# Determination of the strain along [010] under uniaxial stress at which AlGa3AsP3 (Cm) attains a prescribed volume per atom

This problem asks for the strain along [010] under uniaxial stress that brings the volume per atom of AlGa3AsP3 (Cm) to 20.81 Å³, within 0.03 Å³. Each run is a WC calculation in GPAW. Calculations can be carried out only at the following settings: -3, -1.5, 0, +1.5 and +3 %.

The first run, at 0 %, gives 21.14 Å³. The current value is too high. It is known that stretching a crystal usually gives it more volume, so the search continues with -1.5 %, which yields 20.98 Å³. A linear estimate from the last two results places the target at about -3.1 %. The closest setting available, -3 %, gives 20.81 Å³. The target is thus met within the tolerance, and the search concludes after three runs.